# Finding the biaxial strain in the (11-20) plane that gives GaN (wurtzite) a chosen volume per atom

This example asks at which biaxial strain in the (11-20) plane the volume per atom of GaN (wurtzite) equals 11.72 Å³, to within 0.05 Å³. We answer it by calculations in VASP with PBEsol. Calculations are available only at the following settings: -1.5, 0, +1.5 and +3 %.

The first run, at −1.5 %, gives 11.13 Å³. The value so far is too low. Since stretching a crystal usually gives it more volume, the next setting should lie on the side this indicates, so we try +1.5 %. It gives 11.60 Å³. The last step went the right way but not far enough, so the next run is at +3 %, further on. It gives 11.86 Å³. Neither +1.5 % nor +3 % reaches 11.72 Å³ within the tolerance, although the target lies between their results and no setting lies between them. We therefore report +1.5 %, with 11.60 Å³, as the closest. Linear interpolation suggests the target would be met at about +2.2 %.